## Biaxial strain in the (001) plane as a means of setting the mean nearest-neighbour distance of Ta2O5 (Cmmm)

The question addressed here is what biaxial strain in the (001) plane gives Ta2O5 (Cmmm) a mean nearest-neighbour distance of 1.9579 Å, within 0.0010 Å. It is answered by a sequence of PET-MAD-S 1.6 calculations in UPET. Calculations are available only at the following settings: 0, +0.75, +1.5 and +2.25 %.

The initial setting is 0 %, and the corresponding result is 1.9342 Å.
So far the result is too low. It is known that stretching a crystal usually moves its atoms apart. The search therefore moves to +0.75 %, which yields 1.9437 Å.
Since the value approached the target without reaching it, the next setting, +2.25 %, lies further in the same direction. The result is 1.9582 Å.
The result is within the tolerance, so no further run is needed. In total, three runs were made.
If the runs are interpolated, a value of precisely 1.9579 Å corresponds to a setting of approximately +2.219 %.

The table that follows gathers all of the runs described above, in their original order.

```
strain (%)  mean nearest-neighbour distance (Å)
0                                        1.9342
0.75                                     1.9437
2.25                                     1.9582
```